## Which of the crystals of two elements has the wanted elastic constant C11

Which of these 11 crystals of two elements reaches an elastic constant C11 of 196.1 GPa within 10.0 GPa? Running them in turn with PET-MAD-S 1.6 in UPET 0.3.1. The table lists the volume per atom for each candidate. These values come from earlier calculations.

| candidate | structure | volume per atom (Å³) |
|---|---|---|
| LiI | rock salt | 26.84 |
| OsS2 | Pa-3 | 14.96 |
| Ca2As | I4/mmm | 27.06 |
| TiAl3 | Cu3Au type | 15.51 |
| YAl3 | Cu3Au type | 19.20 |
| NbAs | NiAs type | 17.53 |
| Ti4Al3 | P6/mmm | 16.24 |
| Ge11Pb | P3m1 | 24.53 |
| ThSn3 | Cu3Au type | 26.10 |
| Cu3Au | Cu3Au type | 13.12 |
| SiC | zinc blende | 10.35 |

For crystals of two elements, a larger volume per atom mostly goes with a lower elastic constant C11. That is from earlier results. We use it to pick the next candidate.

1. First candidate: Ge11Pb. Elastic constant C11: 99.9 GPa.
2. Under target, so smaller volume per atom next. Candidate YAl3, volume per atom 19.20 Å³. Result: 138.6 GPa.
3. Linear estimate: volume per atom near 11.28 Å³. Nearest remaining candidate is SiC, at 10.35 Å³. Got 355.7 GPa.
4. Linear estimate for volume per atom: 16.86 Å³. Ti4Al3 is closest among those left, with 16.24 Å³. Value 218.7 GPa.
5. From the last two results, a straight line points to a volume per atom of about 17.21 Å³. Ran NbAs (17.53 Å³): 197.0 GPa.

This is the crystal we were looking for. The search ends.